For MnIr (P4/mmm), which biaxial strain in the (001) plane gives a maximum atomic spin moment of 1.19 μB, to within 0.03 μB? Calculations with LDA, run in VASP, will tell us. The set of available settings is limited to -2.4, -1.2, 0, +1.2 and +2.4 %.

At 0 %, the first calculation gives 1.41 μB. Since the value is too high and one run cannot indicate the direction, we try +2.4 % next. This gives 1.72 μB.

From a straight line through the two most recent points, the target lies near -1.7 %. At -1.2 %, the nearest available setting, the result is 1.25 μB. We are getting closer but have not yet reached the target. A run further on, at -2.4 %, gives 1.09 μB. Neither -2.4 % nor -1.2 % gives a result within the tolerance, even though the target of 1.19 μB lies between them and they are adjacent settings. The closest result is that of -1.2 %, namely 1.25 μB, and a linear estimate places the target at about -1.7 %.

All of the runs mentioned in this section are set out in the table below, in order of when they were carried out.

```
strain (%)  max. spin moment of an atom (μB)
0                                       1.41
2.4                                     1.72
-1.2                                    1.25
-2.4                                    1.09
```